Calculations with MACE-MPA-0 in MACE are used to determine the biaxial strain in the (001) plane at which Sc3Ga2InN6 (Cm) has an in-plane stress of 3.9 GPa, within 0.4 GPa. Because the runs were restricted to -1.5, -0.75, +0.75 and +1.5 %, intermediate settings are not considered here.

A first calculation is made at +0.75 % and gives 2.0 GPa. It is known that more stretching needs more tensile stress. With the current value too low, the search therefore continues at +1.5 %, where the result is 3.7 GPa. Since the target of 3.9 GPa is met within the tolerance, the search stops here.